# Finding a set substitution energy among point defects in crystals that contain aluminium

The question is which of 13 point defects in crystals that contain aluminium reaches a substitution energy of 0.9 eV, within 0.2 eV. Each candidate is calculated in turn, with SevenNet-l3i5+D3(BJ) in SevenNet 0.13.0.

For each candidate, earlier calculations provide the change in volume per atom. These values are listed below.

```json
[
  {"candidate": "Al2In5P7", "crystal structure": "R3m", "defect": "Si-doped, cell of 42 atoms", "change in volume (%)": -0.32},
  {"candidate": "AlIn2N3", "crystal structure": "P3m1", "defect": "Hg-doped, cell of 24 atoms", "change in volume (%)": 3.42},
  {"candidate": "AlAs", "crystal structure": "zinc blende", "defect": "Mg-doped, cell of 32 atoms", "change in volume (%)": 0.87},
  {"candidate": "La2YAlO6", "crystal structure": "R-3", "defect": "Ca-doped, cell of 40 atoms", "change in volume (%)": 0.08},
  {"candidate": "Al2Ga2InSb5", "crystal structure": "R3m", "defect": "Sn-doped, cell of 40 atoms", "change in volume (%)": -0.10},
  {"candidate": "Al2GaF9", "crystal structure": "Cmmm", "defect": "O-doped, cell of 24 atoms", "change in volume (%)": 0.87},
  {"candidate": "AlClO", "crystal structure": "Pmmn", "defect": "N-doped, cell of 24 atoms", "change in volume (%)": 2.19},
  {"candidate": "GaAl3N4", "crystal structure": "Pm-3m", "defect": "Se-doped, cell of 32 atoms", "change in volume (%)": 8.04},
  {"candidate": "AlGa3Sb4", "crystal structure": "R3m", "defect": "Ti-doped, cell of 32 atoms", "change in volume (%)": 1.07},
  {"candidate": "Al2O3", "crystal structure": "C2/m", "defect": "Hg-doped, cell of 30 atoms", "change in volume (%)": 4.63},
  {"candidate": "AlInO3", "crystal structure": "P6_3/mmc", "defect": "Ge-doped, cell of 30 atoms", "change in volume (%)": 1.00},
  {"candidate": "AlGaSbP", "crystal structure": "R3m", "defect": "Ge-doped, cell of 28 atoms", "change in volume (%)": 1.25},
  {"candidate": "AlPS4", "crystal structure": "P222", "defect": "Br-doped, cell of 24 atoms", "change in volume (%)": 2.38}
]
```

Earlier results for point defects in crystals that contain aluminium show a trend. Those with a larger change in volume per atom mostly have a higher substitution energy. This guides the choice of candidates.

The search starts with Sn-doped Al2Ga2InSb5. Result: 0.2 eV.

This is too low. The next choice is Mg-doped AlAs, whose change in volume per atom is larger, at 0.87 %. It gives -0.2 eV.

This step went away from the target, although the rule of thumb said otherwise. So the change in volume per atom does not explain everything. Mg-doped AlAs is set aside, and the search continues. A larger change in volume per atom is needed, and N-doped AlClO (2.19 %) is calculated next, returning 4.6 eV.

A straight line through the last two results puts the target at a change in volume per atom of about 1.17 %. Closest among those left is Ge-doped AlGaSbP (1.25 %), which gives 1.0 eV.

The candidate Ge-doped AlGaSbP gives 1.0 eV, which meets the target of 0.9 eV. The search used four runs.